We seek, among 14 crystals of space group R-3, a crystal whose electronic permittivity equals 4.810 to within 0.100. Each candidate is computed in turn with PBEsol in the unnamed plane-wave code.

Earlier calculations give the band gap of each candidate, as listed below.

| candidate | band gap (eV) |
|---|---|
| KNbO3 | 3.97 |
| La2ZnSiO6 | 4.16 |
| RbAsF6 | 5.40 |
| Lu2CdSiO6 | 3.12 |
| CdTiO3 | 3.03 |
| NbGaF6 | 3.25 |
| SrTiO3 | 3.72 |
| Al3InO6 | 3.73 |
| La2MgTiO6 | 3.27 |
| TeSO6 | 1.38 |
| RbSbF6 | 5.10 |
| SrHfO3 | 4.55 |
| MgSnO3 | 2.74 |
| LiTaO3 | 4.46 |

Earlier results for crystals of space group R-3 indicate that those with a larger band gap mostly have a lower electronic permittivity, which is used to guide the search.

Starting with CdTiO3 yields 5.777. Since the value is too high, Al3InO6 is tried next, having a larger band gap of 3.73 eV. It yields 3.526. Linear estimation from the latest pair suggests a band gap near 3.33 eV, so La2MgTiO6 (3.27 eV) is next, yielding 5.320. A larger band gap is needed, and SrTiO3 (3.72 eV) is calculated next, returning 4.681. The search concluded without a match. Based on the results obtained and the rule guiding the selection, the desired crystal should have a band gap between 3.27 eV and 3.72 eV, yet none of the remaining untried candidates falls within this range. The closest computed value, 4.681, was found for SrTiO3.